### Ba2HfTiO6 (P4mm): finding the biaxial strain in the (001) plane that gives a chosen minimum direct gap

This section determines the biaxial strain in the (001) plane at which Ba2HfTiO6 (P4mm) attains a minimum direct gap of 2.45 eV, with a tolerance of 0.01 eV. All runs use PBEsol in VASP. Only the settings -2.4, -1.2, 0, +1.2 and +2.4 % can be computed.

At +2.4 %, the calculation yields 2.40 eV. With the first run at the edge of the range and its value too low, one side of the range is closed. The next run is at +1.2 %. Its value is 2.45 eV. This meets the target of 2.45 eV within the tolerance. The search stops after two runs.